**Finding the right pressure for a chosen lattice parameter c in WSe2 (P6_3/mmc)**

We look for the pressure that gives WSe2 (P6_3/mmc) a lattice parameter c of 11.9940 Å, within 0.0100 Å. Each run is a GFN1-xTB calculation in tblite. Runs were possible at a fixed set of settings only. These were 0, 0.5, 1, 1.5 and 2 GPa.

The first run is at 0 GPa. It gives 12.1185 Å.

The current value is too high. Here the physics helps, since pressure usually shortens the lattice parameters. The next setting is therefore 1 GPa. It gives 11.9931 Å.

The value is within the tolerance. No further runs are needed.